## Selection of a crystal from crystals that contain magnesium by its minimum optical phonon frequency

The search is for a crystal among 10 crystals that contain magnesium whose minimum optical phonon frequency is 69.61 cm⁻¹ within 3.00 cm⁻¹. Calculations with PET-OMat-S in UPET are done for one candidate at a time.

From earlier calculations, bulk modulus is available for every candidate and is given in the table below.

```
candidate,structure,bulk modulus (GPa)
Mg2ZnHg2Te5,Cm,35
MgCd5Se4S2,P3m1,47
Mg2ScSe3F,P-6m2,73
Mg5TeSe2S2,R3m,44
MgCdSeS,Pmm2,49
MgHgS2,P3m1,53
Mg5TeSe4,I-4m2,42
MgCdSn2P4,I-4,55
Mg3PCl3,Pm-3m,54
Mg2WB6,P6/mmm,193
```

Among crystals that contain magnesium, bulk modulus and minimum optical phonon frequency mostly rise together according to earlier results. This trend was used to pick the next candidate.

1. The first candidate is MgCd5Se4S2, for which a minimum optical phonon frequency of 23.75 cm⁻¹ is obtained.
2. This is too low, so a crystal with a higher bulk modulus is taken next: Mg2ScSe3F, with a bulk modulus of 73 GPa. It gives 80.90 cm⁻¹.
3. A linear estimate from the last two results places the target near a bulk modulus of 68 GPa. The closest remaining candidate is MgCdSn2P4, at 55 GPa, which gives 70.82 cm⁻¹.

With the target of 69.61 cm⁻¹ matched within tolerance, the search ends at this crystal after three runs.